This section determines, by PET-OMat-S calculations in UPET 0.3.1, the pressure for which the lattice parameter c of Zr2HfGeO8 (P-4m2) is 10.4263 Å, within 0.0200 Å. Results may be obtained at 0, 2.5, 5 and 10 GPa, but not at intermediate or other settings.

Starting at 0 GPa, the calculation gives 10.7615 Å. At this stage the result was too high. It is known that pressure usually shortens the lattice parameters. Accordingly, the search moved to 5 GPa, where the calculated value was 10.5741 Å. The straight line through the two most recent points crosses the target at about 8.9 GPa. A run at 10 GPa, the nearest available setting, gives 10.4254 Å. As this is within the tolerance of the target value, no further runs were made. The search required three runs.

All calculations described above are summarized below in chronological order.

```
pressure (GPa)    c (Å)
0               10.7615
5               10.5741
10              10.4254
```